This search finds the biaxial strain in the (100) plane for which the mean nearest-neighbour distance of HfWMo2N4 (P2/m) equals 2.2035 Å within 0.0007 Å. Calculations: PBE, VASP. Calculations exist for 0, +0.5, +1 and +1.5 % and for no other settings.

A first calculation at 0 % returns 2.1934 Å.

The value so far is too low. Since stretching a crystal usually moves its atoms apart, the next setting is +0.5 %. It gives 2.1984 Å.

From the last two runs, a straight line hits the target at roughly +1.01 %. At +1 %, the closest setting, the result is 2.2035 Å.

This is within the tolerance, so the search ends.

Below is the full list of runs, in the order they were made.

```
strain (%)  mean nearest-neighbour distance (Å)
0                                        2.1934
0.5                                      2.1984
1                                        2.2035
```